Selecting among crystals that contain sulfur a crystal with a chosen density

In this example we ask which of 11 crystals that contain sulfur has a density of 2.9 g/cm³, within 0.2 g/cm³. The density is calculated for one candidate at a time, using AM05 in Quantum ESPRESSO. For every candidate the mean atomic mass is already known, as listed in the following table.

```json
[
  {"candidate": "Hg3S2Cl2", "structure": "I2_13", "mean atomic mass (u)": 105.26},
  {"candidate": "Mg3HgSeS3", "structure": "P3m1", "mean atomic mass (u)": 56.08},
  {"candidate": "InPS4", "structure": "I-4", "mean atomic mass (u)": 45.67},
  {"candidate": "BaAg2S2", "structure": "P-3m1", "mean atomic mass (u)": 83.44},
  {"candidate": "Zn3HgSeS3", "structure": "P3m1", "mean atomic mass (u)": 71.49},
  {"candidate": "ZrSnS4", "structure": "Cmmm", "mean atomic mass (u)": 56.36},
  {"candidate": "Li2S", "structure": "antifluorite", "mean atomic mass (u)": 15.31},
  {"candidate": "Au3PS3", "structure": "R3c", "mean atomic mass (u)": 102.58},
  {"candidate": "ZnPbSeS", "structure": "P4/mmm", "mean atomic mass (u)": 95.90},
  {"candidate": "Be3HgSeS3", "structure": "P3m1", "mean atomic mass (u)": 50.35},
  {"candidate": "AlGaIn2S6", "structure": "P-6m2", "mean atomic mass (u)": 51.87}
]
```

It helps to know a trend seen in earlier results for crystals that contain sulfur: a higher mean atomic mass usually comes with a higher density. We rely on this trend when picking candidates. The first candidate is AlGaIn2S6, with a calculated density of 4.2 g/cm³. Since the value is too high, the next candidate should have a lower mean atomic mass. We take InPS4 (45.67 u) and find 3.0 g/cm³. This crystal meets the target within the tolerance, which concludes the search.